### A screen of crystals that contain hafnium for a target Drude plasma energy

The question is which of 10 crystals that contain hafnium has a Drude plasma energy of 7.42 eV, within 0.10 eV. The Drude plasma energy is calculated for one candidate at a time with PBEsol in the unnamed code. Earlier calculations give the volume per atom of each candidate. The table lists these values.

| candidate | structure | volume per atom (Å³) |
|---|---|---|
| HfNbCN | P4/mmm | 11.24 |
| HfTa3Si2 | Fmm2 | 16.30 |
| HfInCu2 | Heusler | 15.73 |
| Hf2Au | I4/mmm | 19.83 |
| Hf2TiC2N | P-3m1 | 11.25 |
| ZrHf2C3 | P-3m1 | 12.39 |
| HfRu2Si2 | I4/mmm | 15.17 |
| ZrHfB2 | P4/mmm | 14.03 |
| ZrHfAsC | P4/mmm | 16.12 |
| Hf2NbN3 | P-3m1 | 11.11 |

The choice of candidate follows a rule for crystals that contain hafnium. In earlier results, a larger volume per atom mostly came with a lower Drude plasma energy.

1. Candidate one is ZrHf2C3. The calculated value is 3.40 eV.
2. The result falls short. Next comes Hf2NbN3, with a smaller volume per atom of 11.11 Å³. The calculation gives 8.21 eV.
3. The linear estimate from the last two results is a volume per atom of roughly 11.32 Å³. Hf2TiC2N, with 11.25 Å³, is the closest of those left, and its result is 5.16 eV.
4. The target is higher. Hence HfNbCN is tried, whose volume per atom is smaller at 11.24 Å³. Its value is 7.44 eV.

With this result the search is complete after four runs. This crystal is the answer.